To find the thickness of a film with (111) faces at which the band gap of Ag2O (Pn-3m) comes to 0.27 eV (within 0.02 eV), I did a series of PBE+D3(BJ) calculations with CP2K. The crystal structures were relaxed with PBEsol before these calculations. For the setting itself, the options are limited to 5.4, 8.1, 10.9 and 13.6 Å.

I started at 10.9 Å, which gave 0.37 eV. Too high, but with only one run I couldn't tell which way to move. A second run at 13.6 Å gave 0.26 eV. With that, the target of 0.27 eV is met within the tolerance, and the search is done.